**Adjusting the shear strain between [110] and [001] to reach a set mean nearest-neighbour distance in SiC (zinc blende)**

To establish the shear strain between [110] and [001] that gives SiC (zinc blende) a mean nearest-neighbour distance of 1.880 Å (tolerance 0.001 Å), a series of PBEsol calculations was performed with VASP 6.6.1. Runs are available at 0, +0.75, +1.5 and +2.25 % and at no other settings.

We began at 0 %, which yielded 1.888 Å.

An extreme setting was used for the first run, and its value exceeded the target. The remaining candidates therefore all lay to one side of it. Moving to +1.5 % gave 1.880 Å. With this value inside the tolerance, the search was concluded.